### Shear modulus of crystals of space group Cm: locating a target value

Problem: which of 9 crystals of space group Cm has a shear modulus of 20.15 GPa, within 1.00 GPa? The shear modulus is calculated with PET-OMat-S in UPET, one candidate at a time.

The table gives the mean nearest-neighbour distance of the candidates, taken from earlier calculations.

| candidate | mean nearest-neighbour distance (Å) |
|---|---|
| Al3Ga2Sb2As3 | 2.5242 |
| AlGaInSb3 | 2.7211 |
| CoCu4Ag | 2.5589 |
| Ge7C | 2.2514 |
| ScAl2Ga3N6 | 1.9388 |
| Al2Ga3Sb3N2 | 2.1930 |
| Al2GaP2N | 2.0907 |
| SiSn11 | 2.7962 |
| AlGa5As2N4 | 2.0517 |

For crystals of space group Cm, earlier results indicate that the shear modulus is mostly lower where the mean nearest-neighbour distance is larger. The choice of candidates follows this trend.

1. First candidate: CoCu4Ag, with 42.28 GPa.
2. The value is above the target. The next candidate, SiSn11, has a larger mean nearest-neighbour distance of 2.7962 Å and yields 20.33 GPa.

This is the crystal that was looked for. The search took two runs.